**Which of the crystals of space group Cm has the wanted formation energy?**

We look for a crystal with a formation energy of -1.82 eV/atom, within 0.07 eV/atom. There are 9 crystals of space group Cm to choose from. Each candidate is calculated on its own, with PBEsol in Quantum ESPRESSO.

We already know the mean nearest-neighbour distance of every candidate from earlier calculations:

| candidate | mean nearest-neighbour distance (Å) |
|---|---|
| Cu3Sn2Sb2 | 2.674 |
| TaNbO5 | 1.883 |
| Ge2Sb2Te5 | 2.846 |
| CsRbTeSe4 | 2.778 |
| Y2Sc3InN6 | 2.262 |
| Zr4HfNbN6 | 2.238 |
| Ga3InAs2P2 | 2.399 |
| YSc4AlN6 | 2.182 |
| AlGaIn2P4 | 2.407 |

Which candidate comes next? For crystals of space group Cm, earlier results help. A larger mean nearest-neighbour distance there mostly means a higher formation energy.

The first candidate is AlGaIn2P4. The calculation gives -0.32 eV/atom. The value is above the target. So the next crystal should have a smaller mean nearest-neighbour distance. TaNbO5 has 1.883 Å, and it gives -2.81 eV/atom. A linear estimate from the last two results gives a mean nearest-neighbour distance of about 2.091 Å. Among the crystals left, YSc4AlN6 is nearest, at 2.182 Å. It gives -1.81 eV/atom. This value is close enough to -1.82 eV/atom. We have found our crystal.